Using LAMMPS and Tersoff, a series of runs was performed on SiGe2 (P3m1) to locate the biaxial strain in the (0001) plane at which its density equals 4.202 g/cm³ within 0.020 g/cm³. Only the following settings can be computed: 0, +1.5, +3 and +4.5 %.

Starting at +4.5 %, the calculation returns 4.116 g/cm³.

The result up to this point is too low. Given that stretching a crystal usually lowers its density, the setting +3 % is taken next, and it gives 4.215 g/cm³.

This value meets the target within the tolerance, and the search is therefore complete.

If the results are interpolated, the exact value of 4.202 g/cm³ is expected at about +3.20 %.